This search sought the pressure giving InNiPd2 (F-43m) a mean nearest-neighbour distance of 2.705 Å, within 0.002 Å. All runs used PBE with CP2K 2026.2. Runs were possible only at 0, 2, 4 and 6 GPa.

Run 1 was made at 0 GPa and gave 2.729 Å.

It is known that pressure usually brings the atoms closer together. Because the current value was too high, 2 GPa was chosen next. It gave 2.717 Å.

From a straight line through the last two points, the target lay at about 4.0 GPa. A run at the nearest available setting, 4 GPa, returned 2.705 Å.

As this lay within the tolerance, the search stopped here, having used three runs.